This brief looks for the share of Ge replaced by Si at which ZnGeN2 (Pna2_1) has a formation energy of −0.9612 eV/atom, to within 0.0300 eV/atom. The calculations use LDA and are run with Quantum ESPRESSO. For reference, the available settings are 0, 25, 50, 75 and 100 %, and no others.

Starting at 0 %, the calculation gives −0.5031 eV/atom.

A value above the target at the outermost setting leaves settings on one side only. The next, 50 %, yields −0.8132 eV/atom.

A straight line through the last two runs reaches the target at about 74 %. The nearest available setting is 75 %, which gives −0.9677 eV/atom.

This falls within the tolerance, so the search is complete.